The task is to find the share of In replaced by Ga for which the bulk modulus of InN (wurtzite) equals 170.91 GPa, allowing 3.00 GPa. Runs are done with PBEsol in VASP 6.6.1. Calculations are limited to the settings 0, 25, 50, 75 and 100 %.

At 100 % the result is 188.43 GPa. An end setting was used first and its value is too high. Only one side is left to search, and 75 % comes next, with 169.74 GPa. Inside the tolerance, so search finished. Total: two runs.